### Pressure as a control on the Poisson's ratio of ScSb (rock salt)

Using PBEsol in VASP, we look for the pressure that brings the Poisson's ratio of ScSb (rock salt) to 0.287, allowing a tolerance of 0.001. No settings other than 0, 1.5, 3 and 4.5 GPa were considered in the runs.

A first calculation at 0 GPa gives a value of 0.278. With the extreme setting already giving too low a value, the search can only proceed in one direction. The next run therefore uses 3 GPa, and the value it gives is 0.295. A linear estimate from the last two results places the target near 1.6 GPa. We therefore run at 1.5 GPa, the closest available setting, and obtain 0.287. This meets the target of 0.287 within the tolerance, which concludes the search after three runs.